At which share of As replaced by P does the lattice parameter b of Al3Ga2InAs6 (Cm) reach 4.1093 Å, within 0.0080 Å? This is determined by calculations with PET-OMat-S in UPET. No settings other than 0, 16.7, 66.7, 83.3 and 100 % were considered in the calculations.

The search is started at 100 %, where 3.9393 Å is obtained. A value that was too low was obtained in the first run, which used one of the two extreme settings. The remaining candidates all lay on one side, and 66.7 % was taken next. The result was 3.9938 Å. The last step went the right way but not far enough, so 16.7 %, further on, is taken next. It gives 4.0753 Å. Since the target was approached but not reached, the setting is moved further, to 0 %. This gives 4.1042 Å. This value lies within the tolerance, so the search was concluded after four runs.